# Search of crystals with the wurtzite structure for a crystal of given Young's modulus

Which of 15 crystals with the wurtzite structure has a Young's modulus of 418.3 GPa, within 20.0 GPa? I calculate the Young's modulus one candidate at a time with PBE in the unnamed code. Earlier calculations give the mean nearest-neighbour distance of each candidate:

```
candidate	mean nearest-neighbour distance (Å)
WC	1.985
CdTe	2.865
GaAs	2.485
AlN	1.903
AlSb	2.692
ZnTe	2.675
SiGe	2.419
AlP	2.382
MgTe	2.817
GaN	1.967
CdS	2.565
SiC	1.893
TaN	1.977
GaP	2.381
BN	1.567
```

Earlier results for crystals with the wurtzite structure show that those with a larger mean nearest-neighbour distance mostly have a lower Young's modulus. I use this to guide the choice.

1. My first run is for AlSb. The Young's modulus is 71.4 GPa.
2. Since the value falls short, I move to a smaller mean nearest-neighbour distance and choose WC (1.985 Å). The result is 180.2 GPa.
3. That is too low, so I turn to a crystal with a smaller mean nearest-neighbour distance: BN, at 1.567 Å. It gives 853.2 GPa.
4. From a straight line through the two latest results, the target lies near a mean nearest-neighbour distance of 1.837 Å. SiC, with 1.893 Å, is closest and gives 429.2 GPa.

That puts it within the tolerance of the target, so this is the crystal sought, found after four runs.